Calculations with PBEsol in GPAW 26.7.0 are used to find which of 9 crystals of two elements has a density of 7.9 g/cm³, within 0.2 g/cm³. They are made for one candidate at a time.

Before any calculation, we have the mean atomic mass of each candidate, as listed below.

\begin{tabular}{lrr}
\hline
candidate & structure & mean atomic mass (u) \\
\hline
TiB & Cmcm & 29.34 \\
ZnP2 & P4\_32\_12 & 42.44 \\
B6P & R-3m & 13.69 \\
NiS & rock salt & 45.38 \\
Ag2Te & P2\_1/c & 114.45 \\
PbSe & rock salt & 143.09 \\
Si5C & P3m1 & 25.41 \\
CoGe2 & Cmce & 68.06 \\
AlCo & R-3m & 42.96 \\
\hline
\end{tabular}

For crystals of two elements, previous results indicate that the mean atomic mass and the density tend to rise together, those with a higher mean atomic mass mostly having a higher density. We use this to pick candidates.

For AlCo, the first candidate, the calculation gives a density of 5.9 g/cm³. Too low. Following the rule of thumb, we choose CoGe2, whose mean atomic mass of 68.06 u is higher, and find 8.0 g/cm³. Its result lies within the tolerance of the target, so this is the crystal sought, found after two runs.